For GaSe (R3m), the biaxial strain in the (0001) plane is varied until the band gap lies within 0.1 eV of 1.1 eV. The band gap at each setting is calculated with r2SCAN+D3(BJ) in GPAW. Runs are available only at -1.2, 0, +1.2 and +2.4 %.

The search starts at 0 %, where the value is 1.4 eV.

The value exceeds the target. With a single point the direction is unknown, so the next run is at +2.4 %, giving 0.9 eV.

The last two results, joined by a straight line, point to about +1.4 %. We run the nearest available setting, +1.2 %, and obtain 1.1 eV.

The value falls inside the tolerance, and the search ends here.